Below, the pressure is varied for CeTi2Ga2Sb (P4mm) until its density lies within 0.010 g/cm³ of 6.465 g/cm³. The calculations were done in VASP with PBE. Keep in mind that runs exist for 0, 0.5, 1 and 2 GPa only.

We start at 2 GPa, which gives 6.554 g/cm³. At this point the result is too high. It is known that pressure raises the density. The search therefore continues with 0.5 GPa, and the value becomes 6.409 g/cm³. Drawing a straight line through the last two results, we expect the target at about 1.08 GPa. The run at 1 GPa, the nearest setting we can use, gives 6.458 g/cm³. The result lies within the tolerance, and no further runs are needed.

For reference, all of these runs are collected in the following table, in the order they were carried out.

<table>
<tr><th>pressure (GPa)</th><th>density (g/cm³)</th></tr>
<tr><td>2</td><td>6.554</td></tr>
<tr><td>0.5</td><td>6.409</td></tr>
<tr><td>1</td><td>6.458</td></tr>
</table>